Among 14 crystals of three elements, we look for one whose band gap lies within 0.2 eV of 2.7 eV. The calculations use Quantum ESPRESSO 7.5 at the PBE+D3(BJ) level, one candidate at a time. Before these calculations, all structures had been relaxed with r2SCAN.

For all candidates, the mean atomic mass is available in advance:

```
candidate  structure  mean atomic mass (u)
In6As5P         P3m1                    91
NaNO2           Imm2                    17
RbInBr4       P2_1/c                    87
SnSiO4            P2                    35
Na2CO3      P6_3/mmc                    18
CdZnS2           R3m                    60
Cs2PbF6        Fm-3m                    65
K3LaBr6        Fm-3m                    74
CdZnS2         P-4m2                    60
CdZnS2            Cm                    60
Cs3As2I9       P-3m1                   121
ZnCO3           R-3c                    25
Zn2AsBr         R-3m                    71
ZnHg5Te6        P31m                   153
```

In earlier results for crystals of three elements, crystals whose mean atomic mass is higher mostly have a band gap that is smaller. This trend steers the search. The calculation for In6As5P, the first candidate, yields a band gap of 0.0 eV. As the value falls short of the target, a crystal with a lower mean atomic mass is chosen next. This is Na2CO3, at 18 u, and the result is 3.4 eV. The last two results, joined by a straight line, indicate a mean atomic mass of around 33 u. The closest candidate still available is SnSiO4 (35 u). Its result is 2.8 eV. That matches the target within the tolerance, and the search stops.